We calculate the density of TiNiPt2Si4 (Pm) with PET-OMat-S in UPET at several values of the biaxial strain in the (010) plane, and stop when it reaches 8.610 g/cm³ within 0.007 g/cm³. At present the workflow accepts just the settings -2, -1, 0, +1 and +2 %.

The first result is 8.577 g/cm³, at 0 %.
The current value is too low, and stretching a crystal usually lowers its density. The next run therefore uses −2 % and returns 8.655 g/cm³.
By a linear estimate, the target lies at about −0.8 %. The run at −1 %, the nearest available setting, gives 8.614 g/cm³.
This lies within the tolerance, and the search closes after three runs.